# Selection by gap between filled and empty levels from point defects in crystals that contain aluminium

This entry searches 11 point defects in crystals that contain aluminium for a gap between filled and empty levels of 4.013 eV within 0.200 eV, calculating one candidate at a time by HSE06 in VASP.

Earlier calculations give the following values of change in volume per atom for the candidates.

```
candidate   crystal structure                      defect  change in volume (%)
AlCdAsSe                  R3m  Ga-doped, cell of 28 atoms                  0.11
Mg2AlAgS4               I-42m  Fe-doped, cell of 64 atoms                 −0.29
Mg2AlAgTe4              I-42m  As-doped, cell of 40 atoms                 −1.56
AlInAs2                  P3m1  Si-doped, cell of 36 atoms                  0.10
Al4CO4                 Cmc2_1                     12.5% S                  5.27
AlAgS2                  I-42d  Sb-doped, cell of 32 atoms                  2.38
AlAgO2               P6_3/mmc  In-doped, cell of 32 atoms                  4.21
Sr2TaAlO6               Fm-3m                     16.7% S                 29.52
MgAl2O4                  Cmcm                     6.25% S                  7.68
AlP               zinc blende  Sb-doped, cell of 54 atoms                  1.38
Al2O3                    R-3c   P-doped, cell of 40 atoms                  2.24
```

I choose candidates with the help of earlier results for point defects in crystals that contain aluminium: in these, the change in volume per atom and the gap between filled and empty levels mostly rise together, so a larger change in volume per atom points to a larger gap between filled and empty levels.

The first candidate is Si-doped AlInAs2, and its gap between filled and empty levels comes out as 0.000 eV. The value falls short of the target. Next comes MgAl2O4 with 6.25% S, with a larger change in volume per atom of 7.68 %, and it gives 5.475 eV. On a straight line through the last two results the target lies at a change in volume per atom of about 5.66 %, so I go to Al4CO4 with 12.5% S, which comes nearest among the rest at 5.27 %. It yields 3.023 eV. The search ends without a match. From the results so far and the rule that guided the search, the wanted crystal should have a change in volume per atom between 5.27 % and 7.68 %, but none of the untried candidates falls in that range. The closest result was that of Al4CO4 with 12.5% S, at 3.023 eV.